# Search among crystals of three elements for a target effective hole mass

This memo sets out a search among 11 crystals of three elements for an effective hole mass of 0.61 mₑ within 0.07 mₑ, calculating one candidate at a time with rev-vdW-DF2 in VASP 6.6.1. Relaxed structures from PBEsol served as the starting point for these calculations.

The minimum direct gap of each candidate is known from earlier calculations and is listed below.

| candidate | structure | minimum direct gap (eV) |
|---|---|---|
| Ga3AlAs4 | I-42m | 0.7 |
| ZnPbS2 | R3m | 1.6 |
| ZnPbTe2 | R3m | 1.4 |
| Ga2CS | R3m | 1.1 |
| ScIn5N6 | Cm | 0.5 |
| Si3GeO8 | Immm | 3.9 |
| ScInN2 | Pmmn | 2.0 |
| KBiO2 | R-3m | 1.7 |
| Si3Ge3N8 | Pm | 3.2 |
| ZnPbSe2 | R3m | 1.4 |
| NbVO5 | Cm | 1.9 |

In crystals of three elements, earlier calculations show the effective hole mass tending to be larger when the minimum direct gap is larger. Candidates are chosen with this in mind.

Ga3AlAs4 was calculated first and gives 0.10 mₑ. This is below the target, so a crystal with a larger minimum direct gap was chosen next: ZnPbTe2, whose minimum direct gap is 1.4 eV. It gives 0.38 mₑ. The straight line through the two latest results meets the target at a minimum direct gap of about 2.0 eV. Among the remaining crystals ScInN2, with 2.0 eV, is closest, and its result is 0.58 mₑ. The result lies within tolerance of the target of 0.61 mₑ, so the search closes with this crystal.